# Candidate selection for a required substitution energy among nitrogen-doped crystals

The task is to find which of 15 nitrogen-doped crystals has a substitution energy of 4.202 eV, to within 0.100 eV. The substitution energy is calculated for one candidate at a time with MACE-MPA-0+D3(BJ) in MACE.

Values of change in volume per atom from earlier calculations are available for all candidates and are given here.

| candidate | crystal structure | defect | change in volume (%) |
|---|---|---|---|
| HgO | P3_221 | N-doped, −0.75% biaxial strain in the (0001) plane, cell of 24 atoms | -0.6 |
| HfTi3O8 | C222 | N-doped, cell of 36 atoms | 0.0 |
| La2O3 | P-3m1 | N-doped, cell of 30 atoms | 0.5 |
| SiO2 | P3_221 | N-doped, cell of 27 atoms | 0.2 |
| MgO | I4/mmm | N-doped, +0.8% biaxial strain in the (001) plane, cell of 54 atoms | 0.2 |
| SrBi2O6 | P-31m | N-doped, cell of 27 atoms | 0.1 |
| Zn3Cd2O5 | Cm | N-doped, cell of 30 atoms | -0.4 |
| LiC | Immm | N-doped, cell of 32 atoms | -0.1 |
| GaInTeSe | P3m1 | N-doped, cell of 32 atoms | -2.7 |
| Na3InP2O8 | C2/m | N-doped, cell of 42 atoms | 0.3 |
| LiBO2 | P2_1/c | N-doped, cell of 32 atoms | 2.6 |
| YTaO4 | P2_1 | N-doped, cell of 24 atoms | 1.1 |
| ZrSnSeS3 | P3m1 | N-doped, cell of 24 atoms | -1.7 |
| HfSnO4 | P-3m1 | N-doped, cell of 24 atoms | 0.0 |
| WMoSe2S2 | P3m1 | N-doped, cell of 24 atoms | -1.6 |

In nitrogen-doped crystals, earlier calculations show the substitution energy tending to be higher when the change in volume per atom is larger. Candidates are chosen with this in mind.

First candidate: N-doped HfSnO4, giving a substitution energy of 4.742 eV. The value exceeds the target. We therefore moved to N-doped Zn3Cd2O5, whose change in volume per atom is smaller at -0.4 %, and obtained 4.189 eV. This crystal fits the target, and the search stops here.